The question here is which of 13 tin-doped crystals has a maximum gap near the Fermi level of 2.0 eV, within 0.1 eV. The maximum gap near the Fermi level is calculated one candidate at a time with r2SCAN in VASP. Previous calculations have established the distance to the site's neighbours of each candidate. These values are collected here.

| candidate | crystal structure | defect | mean distance to neighbours (Å) |
|---|---|---|---|
| Ga2TeS2 | I4_1md | Sn-doped, cell of 30 atoms | 2.6824 |
| ScAl2N3 | Immm | Sn-doped, cell of 30 atoms | 2.1682 |
| BPO4 | I-4 | Sn-doped, cell of 30 atoms | 1.9358 |
| YSc4InN6 | Cm | Sn-doped, cell of 24 atoms | 2.2731 |
| Al3Ga3Sb4As2 | Cm | Sn-doped, cell of 24 atoms | 2.6246 |
| AlInAs2 | R3m | Sn-doped, cell of 32 atoms | 2.6984 |
| ScAlO3 | R3c | Sn-doped, cell of 40 atoms | 2.1495 |
| Ga4GeO8 | C2/m | Sn-doped, cell of 26 atoms | 2.0871 |
| Al3As2P | I-4m2 | Sn-doped, cell of 30 atoms | 2.5993 |
| MnGa2S4 | I-4 | Sn-doped, cell of 35 atoms | 2.5635 |
| Al2AsP | Cm | Sn-doped, cell of 36 atoms | 2.5705 |
| Na3AsSe3 | R3c | Sn-doped, cell of 28 atoms | 2.5777 |
| Ga2InP3 | P3m1 | Sn-doped, cell of 24 atoms | 2.5512 |

Among tin-doped crystals, a larger distance to the site's neighbours has mostly gone together with a smaller maximum gap near the Fermi level in earlier results. The search uses this as a guide.

1. Starting with Sn-doped Ga4GeO8, we obtain a maximum gap near the Fermi level of 2.4 eV.
2. Since the value is too high, the next candidate is Sn-doped ScAl2N3, with a larger distance to the site's neighbours of 2.1682 Å. Its result is 2.0 eV.

This crystal therefore meets the requirement, which completes the search.